**Finding a crystal with a given electron affinity among films with (010) faces**

The task is to find, among 13 films with (010) faces, one with an electron affinity of 1.511 eV, within 0.100 eV. Candidates are calculated one after another with r2SCAN in the unnamed plane-wave code.

From earlier calculations we already know the band gap of every candidate, as the following table shows.

| candidate | crystal structure | film | band gap (eV) |
|---|---|---|---|
| SrS3(010) | Aea2 | 12.1 Å | 1.505 |
| SnSiO4(010) | Cmmm | 15.9 Å | 2.219 |
| GaAlP2(010) | Pmc2_1 | 13.3 Å | 1.948 |
| ScAl3Ga2N6(010) | C2/m | 13.4 Å | 0.839 |
| SrSnS3(010) | Pnma | 3.9 Å | 3.019 |
| YScN2(010) | C2/m | 8.3 Å | 0.592 |
| KCSN(010) | Pbcm | 6.6 Å | 4.874 |
| BaSrZn2S2O2(010) | Amm2 | 7.7 Å | 2.456 |
| In5Sb2AsP2(010) | Cm | 8.7 Å | 1.278 |
| In3BiS6(010) | P2_1/m | 5.8 Å | 0.913 |
| BaH2(010) | Pnma | 4.1 Å | 3.245 |
| BaMgF4(010) | Cmc2_1 | 7.3 Å | 7.656 |
| Sc2TeS2(010) | Immm | 10.1 Å | 1.582 |

Among films with (010) faces, a larger band gap has mostly gone with a smaller electron affinity in earlier results. This guides which candidate to try next.

We start with GaAlP2(010), which gives 3.688 eV. Because the last result is too high, the next choice is KCSN(010), a crystal with a larger band gap (4.874 eV). It gives 1.514 eV. That is within the tolerance, so the search ends with this crystal.